For Mg2Pb (antifluorite), the longitudinal speed of sound depends on the share of Pb replaced by Si. The search seeks a longitudinal speed of sound of 7.52 km/s, within 0.20 km/s. The calculations use VASP with PBEsol. Runs can be made at 0, 25, 50, 75 and 100 % only.

At 75 %, the first result is 5.83 km/s. The value is below the target. The direction is not yet known, so a second run follows at 100 %. The result is 7.60 km/s. At 100 %, the result of 7.60 km/s meets the target of 7.52 km/s. The search ends after two runs. Interpolation between the runs gives exactly 7.52 km/s at about 98.9 %.